The task is to identify which of 10 crystals of four elements reaches a maximum zone-centre phonon frequency without LO shift of 787.30 cm⁻¹ within 5.00 cm⁻¹. Calculations with PBE+U in the unnamed code treat one candidate at a time.

For each candidate, the mean nearest-neighbour distance is known from earlier calculations and is given below.

| candidate | structure | mean nearest-neighbour distance (Å) |
|---|---|---|
| GaInCu2O4 | P-3m1 | 1.943 |
| La2HfPbO6 | R-3 | 2.206 |
| ScGaCu2O4 | P-3m1 | 1.928 |
| SrCaHf2O6 | Cmmm | 2.182 |
| Ti2SnPb3O9 | P4/mmm | 2.154 |
| Li2ZrWO6 | P4/m | 2.033 |
| Ba2TiPbO6 | P4/mmm | 2.207 |
| Zr2HfSiO8 | Cmm2 | 1.939 |
| Zr2TiSiO8 | Cmm2 | 1.912 |
| ZrTi2Pb3O9 | P4/mmm | 2.155 |

Among crystals of four elements, a larger mean nearest-neighbour distance mostly goes with a smaller value of maximum zone-centre phonon frequency without LO shift, according to earlier results. The search makes use of this. First, ScGaCu2O4 is calculated, giving a maximum zone-centre phonon frequency without LO shift of 707.04 cm⁻¹. Too low a value calls for a smaller mean nearest-neighbour distance, so Zr2TiSiO8 (1.912 Å) follows. It gives 789.20 cm⁻¹. This crystal matches the target 787.30 cm⁻¹, so the search stops here after two runs.